**Tuning CsBr (rock salt) to a chosen minimum direct gap by varying the biaxial strain in the (001) plane**

Our aim is a minimum direct gap of 4.987 eV for CsBr (rock salt), within 0.007 eV. The setting to vary is the biaxial strain in the (001) plane, and each run is an r2SCAN calculation in VASP. Runs can be done at -4.5, -3, -1.5 and 0 %, but not at any setting in between or beyond.

A first calculation at 0 % yields 4.887 eV. Starting at one end of the range gave a value below what we want. From here the search can only go one way, so we try -1.5 %. The result is 4.940 eV. A linear estimate from the last two runs points to about -2.8 %. We use -3 %, the nearest setting we can run, and obtain 4.990 eV. That falls close enough to 4.987 eV, and the search is done.